## Control of the thickness of a film with (10-10) faces to set the density of states near the Fermi level of WMo2 (CdI2 type)

The target is a density of states near the Fermi level of 0.849 states/eV per atom ± 0.020 states/eV per atom for WMo2 (CdI2 type). The thickness of a film with (10-10) faces is varied and each setting is evaluated with PBE in CP2K. Crystal structures were relaxed beforehand with LDA. Calculations are available only at the following settings: 3.8, 7.6, 11.5 and 15.3 Å.

An initial run at 11.5 Å gives 0.677 states/eV per atom.

This is below the target. A second run at 3.8 Å establishes the direction and gives 1.054 states/eV per atom.

The results at 3.8 Å and 11.5 Å bracket the target. A run at 7.6 Å, between them, yields 0.855 states/eV per atom.

This meets the target of 0.849 states/eV per atom within tolerance, and the search stops.

For reference, the full set of runs is tabulated below in order of execution.

| thickness (Å) | DOS within 0.2 eV of the Fermi level (states/eV per atom) |
|---|---|
| 11.5 | 0.677 |
| 3.8 | 1.054 |
| 7.6 | 0.855 |